### Using the biaxial strain in the (100) plane to bring the volume per atom of LaTaSiGeO8 (I-4m2) to a chosen value

What we set out to find was the biaxial strain in the (100) plane that brought the volume per atom of LaTaSiGeO8 (I-4m2) to 12.219 Å³ within 0.030 Å³, using PBEsol calculations in GPAW. Only the settings -1.5, -0.75, 0, +0.75 and +1.5 % are admissible for the calculations.

To begin with we ran at 0 %, and the result was 12.346 Å³.
Since stretching a crystal usually gives it more volume, and our value was too high, we went to -0.75 % next. It came out at 12.216 Å³.
So we had hit the target within the tolerance and stopped.